This section determines the shear strain between [001] and [010] that brings the mean nearest-neighbour distance of TiO2 (P2_1/c) to 1.9138 Å, to within 0.0004 Å, using r2SCAN as implemented in VASP. Calculations are available only at the settings 0, +1.5, +3 and +4.5 %.

The first run, at 0 %, gives 1.9185 Å. First run: extreme setting, value too high. Only the settings on one side remain, so +3 % comes next. Result: 1.9137 Å. That result is within the tolerance, and the search is complete after two runs. Exactly 1.9138 Å would correspond, by interpolation between the runs, to about +2.94 %.